## Ti3NbO8 (C2/m): finding the biaxial strain in the (001) plane that gives the wanted volume per atom

The question here is which biaxial strain in the (001) plane brings the volume per atom of Ti3NbO8 (C2/m) to 10.74 Å³, within 0.02 Å³. I ran PET-MAD-S 1.6 in UPET 0.3.1 to find it. The available runs cover -2.4, -1.2, 0, +1.2 and +2.4 % and nothing in between.

The run at 0 % comes out at 10.78 Å³.

At this point the value was too high, and it is known that stretching a crystal usually gives it more volume. Following that, I tried -2.4 %, which gave 10.58 Å³.

The target sits between the values at -2.4 % and 0 %. At -1.2 %, in between, I get 10.69 Å³.

The search ends without a match. The target, 10.74 Å³, falls between the results for the neighbouring settings -1.2 % and 0 %, and neither of them is close enough. I list 0 % as the nearest, with 10.78 Å³. Interpolating linearly between the two, I would expect the target at about -0.5 %.